The task is to find a pressure for KZr2BiO6 (Pmm2). At that pressure, the lattice parameter b should be 8.31 Å, within 0.01 Å. Calculations with MACE-MPA-0 in MACE answer this. The settings at which a calculation may be performed are restricted to 0, 2.5, 5 and 10 GPa.

At 0 GPa, the first run yields 8.49 Å. So far the result was too high. It is known that pressure usually shortens the lattice parameters. That pointed to 2.5 GPa as the next setting. The run gave 8.44 Å. A straight line through the last two runs reaches the target at about 9.0 GPa. The nearest available setting is 10 GPa. It gives 8.31 Å. This result is within the tolerance. In total the search used three runs.